## TiMo (Cmmm): density of states near the Fermi level against strain along [001] under uniaxial stress

At what strain along [001] under uniaxial stress does the density of states near the Fermi level of TiMo (Cmmm) reach 1.204 states/eV per atom, within 0.010 states/eV per atom? To be settled by r2SCAN calculations in VASP. Only -1.5, 0, +1.5 and +3 % can be run, and nothing else is available.

Starting at 0 % gives 1.125 states/eV per atom. The value is too low, but a single run gives no direction. Tried -1.5 % next and got 1.063 states/eV per atom. Drawing a straight line through the last two points puts the target near +1.9 %. The closest setting on offer is +1.5 %. Result: 1.197 states/eV per atom. Inside the tolerance, so search finished. Total: three runs.